At what biaxial strain in the (0001) plane does the volume per atom of C (R-3m) reach 8.31 Å³, to within 0.04 Å³? This is answered with a series of GFN1-xTB calculations in tblite. Only the settings -2.4, -1.2, 0, +1.2 and +2.4 % are available for runs in this workflow.

Starting at 0 % gives a value of 8.61 Å³. At this point the result is too high. It is known that stretching a crystal usually gives it more volume, so the search moves to -2.4 %, obtaining 8.23 Å³.

The runs at -2.4 % and 0 % fall on either side of the target. A run at -1.2 %, which lies between them, yields 8.41 Å³. Between -2.4 % and -1.2 %, which are neighbours among the available settings, the result passes through 8.31 Å³ without either run landing within the tolerance. The closest result is 8.23 Å³, from -2.4 %. Interpolating linearly gives an estimate of about -1.9 %.